For Si2GeP4 (P2_1/m), we need the strain along [001] under uniaxial stress at which its mean nearest-neighbour distance comes to 2.2513 Å within 0.0010 Å. We find it with r2SCAN runs in VASP 6.6.1. Runs can only be done at 0, +1.5, +3 and +4.5 %.

At 0 %, the first result is 2.2420 Å. Next comes +1.5 %, chosen because stretching a crystal usually moves its atoms apart and the value so far is too low. This run gives 2.2485 Å. Still short of the target, though in the right direction, we continue to +3 % and get 2.2547 Å. No setting reaches the target. +1.5 % and +3 % are neighbours, and 2.2513 Å lies between their results, yet neither falls within the tolerance. The closest is +1.5 %, with 2.2485 Å, and a straight line between the two results meets the target at about +2.2 %.